**The elastic constant C44 of crystals of space group P3m1 and the search for a match**

We look among 12 crystals of space group P3m1 for an elastic constant C44 of 19.30 GPa, within 3.00 GPa. The elastic constant C44 is computed for a single candidate at a time, using PET-OMat-S in UPET 0.3.1.

Past calculations have worked out the volume per atom for each of these crystals. The table below collects them.

\begin{tabular}{lr}
\hline
candidate & volume per atom (Å³) \\
\hline
TiCo6Si3Sn3 & 13.929 \\
In2CS & 21.449 \\
Al2CS & 15.702 \\
TiCrN & 10.944 \\
CoCuAuSn & 17.467 \\
Zn2BeSeS2 & 19.359 \\
Al6CoNi3 & 13.768 \\
Mg5HgTe4Se2 & 32.510 \\
Si3PbC4 & 12.332 \\
Al2GaSb2N & 23.511 \\
Ga2CS & 16.504 \\
Zn3Cd2CuO6 & 13.720 \\
\hline
\end{tabular}

A rule of thumb guides the next pick. In earlier results for crystals of space group P3m1, those with a larger volume per atom mostly have a lower elastic constant C44. The first candidate is Ga2CS. Its elastic constant C44 comes out at 30.49 GPa. To bring the value down, we need a larger volume per atom. Zn2BeSeS2 has 19.359 Å³ and gives 30.08 GPa. Too high. In2CS has a larger volume per atom, namely 21.449 Å³, so it comes next. It gives 23.07 GPa. A linear estimate points to a volume per atom near 22.573 Å³. The nearest remaining candidate is Al2GaSb2N, with 23.511 Å³. Its result is 19.10 GPa. The result is within the tolerance of the target value. This crystal is the answer.